Using PBE in VASP, we search for the shear strain between [001] and [010] at which the mean nearest-neighbour distance of ZrHfCo4Si4 (C2/m) equals 2.3619 Å, give or take 0.0007 Å. Calculations are available only at 0, +1.8, +3.6 and +5.4 %, so the answer has to be one of these settings.

The first run, at 0 %, gives 2.3665 Å.

Too high at the outermost setting: the remaining candidates all lie on one side. Moving to +1.8 %, we obtain 2.3621 Å.

This lies within the tolerance, so 2.3619 Å counts as reached after two runs in total.